For W2Si3Ge (I4_1md), the strain along [001] under uniaxial stress is varied until the volume per atom comes to 13.683 Å³ within 0.010 Å³. Method: LDA, program: VASP. Calculations can be carried out at -1, 0, +1 and +2 % and at no other settings.

Run 1, at 0 %: 13.601 Å³.

Result so far: too low. It is known that stretching a crystal usually gives it more volume. Accordingly, +1 % was run next and gave 13.687 Å³. The result lies within the tolerance of the target, so the search was ended after two runs.